Biaxial strain in the (0001) plane as a means of setting the volume per atom of Ga4Te3S (P3m1)

This entry records the search for the biaxial strain in the (0001) plane at which the volume per atom of Ga4Te3S (P3m1) reaches 27.044 Å³, within 0.060 Å³. Each run is a PBE+D3(BJ) calculation performed in GPAW. Calculations are available only at the following settings: -3, -2, -1 and 0 %.

Starting at 0 %, the value obtained is 27.812 Å³. So far the result is too high. It is known that stretching a crystal usually gives it more volume. The search therefore moves to −1 %, which yields 27.430 Å³. The straight line defined by the last two runs meets the target at approximately −2.0 %. The next run is therefore made at −2 %, the nearest available setting, giving 27.040 Å³. This is close enough to the target of 27.044 Å³ to satisfy the tolerance. The search therefore ends, having required three runs.

Each of the preceding runs appears below, listed in the order of calculation.

```
strain (%)  volume per atom (Å³)
0                         27.812
−1                        27.430
−2                        27.040
```